**Adjusting biaxial strain in the (001) plane to reach a target Fermi velocity in VC (rock salt)**

A series of r2SCAN calculations in GPAW 26.7.0 was undertaken to establish the biaxial strain in the (001) plane at which the Fermi velocity of VC (rock salt) lies within 0.020 ×10⁵ m/s of 5.043 ×10⁵ m/s. Only the settings -2, -1, 0, +1 and +2 % are open to calculation in the present work.

The initial run was made at +2 % and produced 4.676 ×10⁵ m/s. The starting setting was the most extreme one available. Its value fell short of the target. Settings on the far side do not exist, so the search moved the other way. With +1 %, the value is 4.762 ×10⁵ m/s. A linear estimate from the last two results places the target at about -2.3 %. The run was made at -2 %, the closest setting available, and yielded 5.031 ×10⁵ m/s. This value agrees with the target of 5.043 ×10⁵ m/s within the tolerance, and the search ends here.